The share of S replaced by Te is sought at which BaS (rock salt) has a bulk modulus of 32 GPa (tolerance 1 GPa). Runs are done with PBEsol in Quantum ESPRESSO. The available settings are limited to 0, 25, 50 and 100 %, and no runs are possible in between.

A first run at 25 % gives a value of 42 GPa.

Above target. A run at 50 % is added to determine the direction and returns 38 GPa.

A straight line through the last two runs reaches the target at about 88 %. The nearest available setting, 100 %, gives 33 GPa.

This is within tolerance of the target, and the search ends.